To see where the minimum direct gap of YSc2In2N5 (Imm2) comes to 1.350 eV within 0.010 eV, I varied the biaxial strain in the (001) plane and calculated each case with PBE in SIESTA 5.4.2. The settings available to me are -0.8, 0, +0.8 and +1.6 %, and nothing in between.

I started at -0.8 % and got 1.171 eV. The value from my first run was too low, and that run had used the last setting available in that direction. That left one side only, so I tried 0 % and got 1.267 eV. From a linear estimate based on the last two results, the target should lie near +0.69 %. I ran the closest available setting, +0.8 %, and got 1.356 eV. This is close enough to 1.350 eV, and the search ended with that run.

For reference, this table lists every run from above in the order it was made.

| strain (%) | minimum direct gap (eV) |
|---|---|
| -0.8 | 1.171 |
| 0 | 1.267 |
| 0.8 | 1.356 |